Zn2CdHgS4 (Cm): finding the biaxial strain in the (010) plane that gives a target mean nearest-neighbour distance

Using PBE in VASP 6.6.1, we searched for the biaxial strain in the (010) plane at which Zn2CdHgS4 (Cm) has a mean nearest-neighbour distance of 2.3787 Å, within 0.0020 Å. Only -3.6, -2.4, -1.2 and 0 % are available as settings for the runs.

We started at 0 %. This gives 2.4136 Å. It is known that stretching a crystal usually moves its atoms apart. The result so far was too high, so the next setting was -1.2 %. This gave 2.4005 Å. The linear estimate is -3.2 %. The nearest setting we can use is -3.6 %. It gives 2.3779 Å. The search ends at -3.6 %, which gives 2.3779 Å. This took three runs.

All runs described above are collected in the following table, in order.

```
strain (%)  mean nearest-neighbour distance (Å)
0                                        2.4136
-1.2                                     2.4005
-3.6                                     2.3779
```